We search 8 crystals of four elements for a formation energy of -0.28 eV/atom, within 0.06 eV/atom, calculating one candidate at a time with r2SCAN+D3(BJ) in the unnamed plane-wave code. Earlier calculations provide the volume per atom for each of the candidates, which we collect in the table below.

| candidate | volume per atom (Å³) |
|---|---|
| Ge3SnSe2S6 (P1) | 25.38 |
| HfSnSe2S2 (P3m1) | 24.21 |
| Zr3TiNb2N6 (C2/m) | 11.10 |
| Bi2Sb2Te5Se (Pm) | 32.93 |
| ZnAlInO4 (R3m) | 11.08 |
| ZnCdSn2O4 (P4/nmm) | 15.17 |
| AlInCu2S4 (P-3m1) | 20.22 |
| LiZnAuSn (F-43m) | 17.03 |

Within crystals of four elements, those with a larger volume per atom have in earlier results mostly shown a higher formation energy, so the volume per atom serves as a guide when choosing among the candidates. The first candidate is Zr3TiNb2N6, whose formation energy comes out at -1.72 eV/atom. Since the result is below the target, we turn to a crystal with a larger volume per atom, namely Ge3SnSe2S6 (25.38 Å³). It gives -0.44 eV/atom. That is too low, so the next candidate should have a larger volume per atom: Bi2Sb2Te5Se, with 32.93 Å³, which gives -0.23 eV/atom. This crystal satisfies the target of -0.28 eV/atom, which ends the search.